## Finding the biaxial strain in the (100) plane that gives Hf2CN (Pmmn) a set mean nearest-neighbour distance

Search over biaxial strain in the (100) plane for Hf2CN (Pmmn): the mean nearest-neighbour distance should come to 2.250 Å within 0.004 Å. Calculations: PBE, Quantum ESPRESSO. Runs are limited to -2.4, -1.6, -0.8 and 0 %.

Initial setting 0 % gives 2.278 Å. The last result is too high, and stretching a crystal usually moves its atoms apart. The next run therefore uses -1.6 % and gives 2.257 Å. On a straight line through the last two runs, the target falls at about -2.13 %. The run at -2.4 %, closest to that, gives 2.239 Å. No available setting is within the tolerance. Between the neighbouring settings -2.4 % and -1.6 % the result passes 2.250 Å, but neither value is near enough. -1.6 % is closer and gives 2.257 Å. Drawing a straight line between the two results gives about -1.91 % as the crossing point.